For Co (hcp), the aim is a mean nearest-neighbour distance of 2.399 Å, within 0.007 Å. The question is what biaxial strain in the (0001) plane gets there, and PBE calculations in VASP 6.6.1 answer it. The search is confined to -4.5, -3, -1.5 and 0 %, as these are the only settings at which runs can be made.

The search opens at 0 %, with a result of 2.472 Å. It is well established that stretching a crystal usually moves its atoms apart. Given that the current value is too high, -3 % is the natural next choice, and it yields 2.413 Å. The direction was right but the distance was not, so -4.5 % comes next, with a result of 2.376 Å. No available setting hits the target. Between the neighbouring settings -4.5 % and -3 %, the results bracket 2.399 Å without either being close enough. Of the pair, -3 % comes nearest, at 2.413 Å. Drawing a straight line between the two results suggests the target would be met at about -3.6 %.